We look for the pressure that gives LaScAl2O6 (P4/mmm) a density of 5.670 g/cm³, within 0.010 g/cm³. Each run is a PBEsol calculation in Quantum ESPRESSO. Runs were possible at a fixed set of settings only. These were 0, 3, 6 and 9 GPa.

At 0 GPa, the calculation gives 5.487 g/cm³. It is known that pressure raises the density. With the value too low, the search turns to 3 GPa. The result there is 5.563 g/cm³. A linear estimate puts the target at roughly 7.2 GPa. We try 6 GPa, the nearest setting, and get 5.637 g/cm³. Right direction, too small a step. At 9 GPa, further on, the result is 5.707 g/cm³. Between 6 GPa and 9 GPa there are no other settings to try. Their results fall on either side of 5.670 g/cm³, but neither is close enough. The nearer one is 6 GPa, which gives 5.637 g/cm³. A straight line between the two results crosses the target at about 7.4 GPa.

Here are all the runs from this search, in the order they were carried out.

\begin{tabular}{lr}
\hline
pressure (GPa) & density (g/cm³) \\
\hline
0 & 5.487 \\
3 & 5.563 \\
6 & 5.637 \\
9 & 5.707 \\
\hline
\end{tabular}